**Tuning the volume per atom of SiGe5N8 (Pm) by strain along [010] under uniaxial stress**

Goal: find the strain along [010] under uniaxial stress that brings the volume per atom of SiGe5N8 (Pm) to 11.973 Å³ within 0.007 Å³, using PBEsol calculations in Quantum ESPRESSO 7.5. Runs are available only at -1, -0.5, 0, +0.5 and +1 %.

At 0 % the result is 12.049 Å³. Status: the value is too high. From physics, stretching a crystal usually gives it more volume. I therefore ran -0.5 % next, which returned 12.013 Å³.

A linear estimate from the last two points puts the target near -1.06 %. I ran the closest setting, -1 %, and got 11.977 Å³. The result is within tolerance of the target, so no further runs are needed. Total: three runs.